Among 12 crystals of two elements, we search for one with a minimum direct gap of 1.87 eV, within 0.10 eV, calculating each candidate in turn with rSCAN in VASP 6.6.1. The structures come from an earlier relaxation with PBE. For each candidate, the table lists the mean atomic mass, which is known beforehand.

```
candidate     structure  mean atomic mass (u)
GaN            wurtzite                  41.9
AlN            wurtzite                  20.5
Mg3As2             Ia-3                  44.6
GeO2              I-4m2                  34.9
MgTe        zinc blende                  76.0
TiO2             P3_121                  26.6
SiGe               P3m1                  50.4
Na2Se      antifluorite                  41.7
BaSi2              Pnma                  64.5
Na2O              Pn-3m                  20.7
Si2Sn              C2/m                  58.3
SiGe                R3m                  50.4
```

Earlier data on crystals of two elements suggest that the mean atomic mass and the minimum direct gap move apart: a higher mean atomic mass mostly comes with a smaller minimum direct gap. The choice of candidates follows this. For Na2Se, the first candidate, the calculation returns 2.53 eV. To bring the value down, we try SiGe (P3m1), with a mean atomic mass of 50.4 u, which is higher. It returns 0.86 eV. A linear estimate places the target at a mean atomic mass of about 45.1 u. The candidate nearest to that is Mg3As2, at 44.6 u, and it gives 1.84 eV. This is the crystal the search is after, found after three runs.